Pressure required for a target volume per atom in BaZrAl2O6 (P4/mmm)

The aim is to find the pressure at which BaZrAl2O6 (P4/mmm) has a volume per atom of 9.986 Å³, to within 0.020 Å³. Calculations were performed with PBEsol using VASP. Calculations are available only at the following settings: 0, 2.5, 5 and 10 GPa.

The search begins at 0 GPa, where the result is 10.458 Å³. As pressure lowers the volume per atom, and the value obtained so far was too high, the search continued with 5 GPa. The result was 10.214 Å³. From the last two points, a linear estimate puts the target at roughly 9.7 GPa. The nearest setting is 10 GPa, where the result is 9.998 Å³. The result is close enough to 9.986 Å³, so no further runs are needed. The search took three runs.